Finding the thickness of a film with (110) faces that gives MgO (rock salt) a wanted surface energy

The task is to find the thickness of a film with (110) faces at which the surface energy of MgO (rock salt) reaches 2.356 J/m², within 0.001 J/m². We answer it with PBEsol calculations in VASP. Calculations are available only at 4.5, 7.4, 10.4 and 13.4 Å, so the answer has to be chosen from among these settings.

Starting at 7.4 Å, the result is 2.375 J/m². The value is above the target, but one run alone does not show the direction, so we try 4.5 Å next and obtain 2.476 J/m². That step went the wrong way, so the next run is at 13.4 Å, in the opposite direction, and gives 2.356 J/m². Since this lies within the tolerance of the target value, we stop here, having made three runs in total.